Matching a wanted band gap for K2PtH4 (I4/mmm) by adjusting the thickness of a film with (100) faces

We want the thickness of a film with (100) faces at which K2PtH4 (I4/mmm) has a band gap of 3.85 eV, to within 0.03 eV. The runs use HSE06@PBE in GPAW. The crystal structures were relaxed beforehand with PBEsol, a different method from the one used here. The available settings are 5.7, 8.5, 11.3 and 14.2 Å. There are no runs at any other setting.

First run, at 14.2 Å: 3.65 eV. Too low at an extreme setting means the search can only move one way. The next run uses 8.5 Å and returns 3.84 eV. That is within the tolerance, so the search stops here.